For LaLuO3 (C2/m), we want to find the strain along [100] under uniaxial stress at which the minimum direct gap comes to 3.92 eV, within 0.01 eV. We answer this with calculations using PBEsol in GPAW. It helps to know from the start that runs are possible only at -1, 0, +1 and +2 % and at no setting in between.

The search starts at 0 %, where the result is 3.90 eV. The result is lower than we want, but one run cannot tell us the direction to take. We therefore make a second run at +2 %, which gives 3.84 eV. The last two runs define a straight line, and that line reaches the target near −0.7 %. The closest setting on offer is −1 %. It gives 3.92 eV. This is within the tolerance, so we stop. In total the search needed three runs.

It helps to see all the runs side by side, so they are summarized below in the order in which they were done.

| strain (%) | minimum direct gap (eV) |
|---|---|
| 0 | 3.90 |
| 2 | 3.84 |
| −1 | 3.92 |